Our task is to find the biaxial strain in the (001) plane at which AlGa5P6 (C222) has an in-plane stress of -3.0 GPa, within 0.3 GPa. We shall do this by running PET-OMAD-S calculations in UPET. Each calculation has to use one of the settings listed here: -2.4, -1.2, +1.2 and +2.4 %.

At -1.2 %, the first run comes out at -1.5 GPa. With the value currently too high, we can use the fact that more stretching needs more tensile stress. This points us to -2.4 %, which gives -3.1 GPa. This is within the tolerance, so the search ends here.